Finding a crystal with a wanted maximum zone-centre phonon frequency without LO shift among crystals of two elements

This part looks for a crystal among 13 crystals of two elements whose maximum zone-centre phonon frequency without LO shift is 232.5 cm⁻¹, with a tolerance of 20.0 cm⁻¹. Candidates are calculated one after the other with MACE-MPA-0+D3(BJ), using MACE 0.3.16. The table below lists the mean nearest-neighbour distance of each candidate, taken from earlier calculations.

```
candidate   structure  mean nearest-neighbour distance (Å)
Pd3Sn      Cu3Au type                                2.831
MgS            P6_3mc                                2.439
SnS2        CdI2 type                                2.575
ZrSe2       CdI2 type                                2.691
MgSe           P6_3mc                                2.568
TiO2         I4_1/amd                                1.947
GaSe              R3m                                2.449
MoS2         P6_3/mmc                                2.409
TeO3             R-3c                                1.945
SiO2           rutile                                1.774
AgCl         wurtzite                                2.585
TiS5             Cmcm                                2.247
Sc2Se3           C2/m                                2.626
```

For crystals of two elements, previous calculations suggest that a larger mean nearest-neighbour distance usually goes together with a smaller value of the maximum zone-centre phonon frequency without LO shift. The search made use of this trend.

The search starts with MoS2, which gives 489.5 cm⁻¹.

The result lies above the target, so Pd3Sn is tried next, as its mean nearest-neighbour distance is larger (2.831 Å). It gives 210.6 cm⁻¹.

The last two results give a straight line. The target lies at a mean nearest-neighbour distance of about 2.798 Å. Of the candidates left, ZrSe2 is closest (2.691 Å). It gives 227.6 cm⁻¹.

Since this lies within the tolerance, this crystal is the one being searched for.